To determine the strain along [001] under uniaxial stress that gives Ge4TeSe2S (Pm) a band gap of 0.477 eV (within 0.008 eV), I performed calculations with rev-vdW-DF2 in Quantum ESPRESSO. Calculations are available only at the following settings: 0, +1.5, +3 and +4.5 %.

The run at +3 %, with which I began, gives 0.512 eV.

The value is above the target, and a single run does not show which way to go. A second calculation at +4.5 % gives 0.479 eV.

With 0.479 eV at +4.5 %, the target is reached, after two runs in all.